Calculations with PBEsol in Quantum ESPRESSO 7.5 determine the share of S replaced by Se at which the linear thermal expansion coefficient at 300 K of YS (rock salt) comes to 12.38 ×10⁻⁶/K, within 0.10 ×10⁻⁶/K. Settings other than 0, 25, 50, 75 and 100 % are not available.

At 75 %, the first result is 12.93 ×10⁻⁶/K. Since the result is too high and the direction is not yet known, a second run at 25 % follows, giving 11.80 ×10⁻⁶/K. By a straight line through the last two results, the target lies at about 51 %. Run at the nearest setting, 50 %: 12.43 ×10⁻⁶/K. The target 12.38 ×10⁻⁶/K is met within the tolerance, which ends the search after three runs.